**The maximum zone-centre phonon frequency without LO shift of crystals of space group Cm: picking a crystal that meets a target**

Here is a search problem. Which of these 9 crystals of space group Cm has a maximum zone-centre phonon frequency without LO shift of 168.5 cm⁻¹ to within 20.0 cm⁻¹? We answer it with UPET at the PET-OMat-S level, one candidate after another.

We start from the bulk modulus of the candidates, which earlier calculations provide:

```
candidate   bulk modulus (GPa)
HfIn2WO7                   104
Hf2Ti3B2C3                 210
Ge6SnTe6Se                  30
Al4GaAs5                    65
Si8Ge3C5                   128
AlGa2As2N                   81
In5Sb2As2P                  44
NbW2Si5Sn                  179
TaNbAl4Ni2                 139
```

For crystals of space group Cm, earlier results show the bulk modulus and the maximum zone-centre phonon frequency without LO shift mostly rising together, so a higher bulk modulus suggests a higher maximum zone-centre phonon frequency without LO shift. That guides our choice.

The first candidate is TaNbAl4Ni2. Its maximum zone-centre phonon frequency without LO shift comes out as 368.9 cm⁻¹. That's above the target. Next is AlGa2As2N, whose bulk modulus is lower at 81 GPa, and it gives 646.2 cm⁻¹. Contrary to what we expected, AlGa2As2N is further from the target. Clearly, more than the bulk modulus matters. Since the result exceeds the target, the next candidate has a lower bulk modulus. This is In5Sb2As2P (44 GPa), which gives 279.2 cm⁻¹. A linear estimate from the last two results suggests a bulk modulus of roughly 33 GPa. We take Ge6SnTe6Se, whose bulk modulus of 30 GPa is nearest, and get 179.2 cm⁻¹. This crystal fits the target, and the search is done.